**Searching crystals of space group R3m for a given density**

We have 14 crystals of space group R3m, and we want the one whose density comes to 3.90 g/cm³, give or take 0.09 g/cm³. Each candidate gets its own GFN1-xTB calculation in tblite.

To guide the choice we have the mean atomic mass for all candidates, as listed here.

| candidate | mean atomic mass (u) |
|---|---|
| B5P4N | 19.20 |
| AlGa3BAs5 | 62.16 |
| AlGa3InAs5 | 72.56 |
| GaB4N5 | 18.30 |
| Ga4As3P | 66.83 |
| Si6PbC | 48.47 |
| In7As6P | 91.73 |
| SiC4 | 15.23 |
| Al3InAsP3 | 45.45 |
| GaIn3As3N | 81.62 |
| Al7Sb2P5 | 41.95 |
| Al3GaBiAs3 | 73.05 |
| Al2Ga3As4P | 59.38 |
| AlIn6As2P5 | 72.90 |

Earlier results give a useful rule for crystals of space group R3m: where the mean atomic mass is higher, the density is mostly higher as well. We let this guide the choice.

The first candidate is AlIn6As2P5, which gives 4.67 g/cm³. The result exceeds the target, so a lower mean atomic mass is needed. Si6PbC has 48.47 u and gives 3.90 g/cm³. That matches the target of 3.90 g/cm³, and we can stop after two runs.